The question is which of 15 crystals of space group R-3c that contain oxygen has an elastic constant C33 of 27.65 GPa to within 6.00 GPa. The elastic constant C33 is obtained candidate by candidate from PBEsol calculations in the unnamed code. We begin from the mean nearest-neighbour distances obtained in earlier calculations, shown for each candidate in the table that follows.

| candidate | mean nearest-neighbour distance (Å) |
|---|---|
| TaCuO3 | 1.9750 |
| LiWO3 | 1.9647 |
| Sr3LiAsO6 | 2.0661 |
| LuScO3 | 2.0059 |
| LiBiO3 | 1.9482 |
| Gd2O3 | 2.2624 |
| AlInO3 | 1.9429 |
| Lu2O3 | 2.1730 |
| Al2O3 | 1.8613 |
| Y2O3 | 2.2239 |
| LiNbO3 | 1.9698 |
| ScInO3 | 2.0517 |
| Cs6BrCl3O | 3.0584 |
| Zr3O2 | 2.2388 |
| LiOsO3 | 1.9101 |

Earlier results for crystals of space group R-3c that contain oxygen show that those with a larger mean nearest-neighbour distance mostly have a lower elastic constant C33, and we use this to guide the choice of the next candidate.

Beginning with Lu2O3, we find an elastic constant C33 of 205.13 GPa. That is too high, so the next candidate should have a larger mean nearest-neighbour distance: Cs6BrCl3O, with 3.0584 Å, which gives 25.46 GPa. This crystal satisfies the target of 27.65 GPa, which ends the search.